Selection among elemental crystals by Debye temperature

Among 14 elemental crystals, one with a Debye temperature of 488.2 K to within 10.0 K is sought. Candidates are calculated one after another, using optB88-vdW in VASP 6.6.1.

The candidates and their mean nearest-neighbour distance, known from earlier calculations, are as follows.

```
candidate,mean nearest-neighbour distance (Å)
Mo (bcc),2.7399
Co (fcc),2.4797
Ge (P4_32_12),2.5461
Ge (P6_3/mmc),2.5054
Zr (fcc),3.1883
Si (diamond),2.3679
Hf (fcc),3.1502
Al (fcc),2.8657
Pd (fcc),2.7829
Ti (fcc),2.8864
Rh (fcc),2.7083
Te (P3_121),2.9188
Ta (bcc),2.8692
Ti (hcp),2.8572
```

Earlier results show that for elemental crystals the Debye temperature is mostly lower when the mean nearest-neighbour distance is larger. The choice of candidates follows this trend. The search begins with Te, which gives 169.0 K. The result is too low. The next candidate therefore has a smaller mean nearest-neighbour distance: Si, at 2.3679 Å, which gives 635.0 K. A linear estimate from the last two results puts the target near a mean nearest-neighbour distance of 2.5414 Å. The nearest remaining candidate is Ge (P4_32_12) (2.5461 Å), which yields 321.2 K. A straight line through the last two results places the target at a mean nearest-neighbour distance of about 2.4513 Å. Of the remaining candidates, Co comes closest, at 2.4797 Å, and gives 491.2 K. The value is within the tolerance of the target, so this is the crystal that was looked for, and four runs were needed.